Among 10 crystals of three elements, we look for one whose minimum direct gap comes to 2.03 eV within 0.10 eV, calculating the minimum direct gap with PBEsol+U in VASP 6.6.1 for one candidate after another. The geometries on which these values rest were obtained earlier by relaxation with PBEsol. The mean atomic mass is already known for every candidate and is listed in the table below.

| candidate | mean atomic mass (u) |
|---|---|
| ZrTiO4 (Cmmm) | 34 |
| HfSnO4 (P-4m2) | 60 |
| ZrHfO4 (P-4m2) | 56 |
| MgTiO3 (Imma) | 24 |
| ZrGeO4 (P2/c) | 38 |
| Zn5Te3Se2 (R3m) | 87 |
| Sc3NO3 (R-3m) | 28 |
| Cd7Se2S5 (I-4m2) | 79 |
| CdZnS2 (P3m1) | 60 |
| Mg4ZnO5 (I4/mmm) | 24 |

Earlier results for crystals of three elements show that those with a higher mean atomic mass mostly have a smaller minimum direct gap. This guides the choice among the candidates.

A first calculation, for ZrTiO4, gives 2.59 eV. As the last result is too high, we move to ZrGeO4, whose mean atomic mass is higher at 38 u, and obtain 3.56 eV. The result for ZrGeO4 departs from the target, against the rule of thumb, which makes clear that the mean atomic mass is not all that counts. The search proceeds nonetheless. Being too high, this points towards a higher mean atomic mass. The candidate HfSnO4, with a mean atomic mass of 60 u, gives 2.00 eV. This meets the target 2.03 eV within the tolerance, and the search among the crystals concludes after three runs.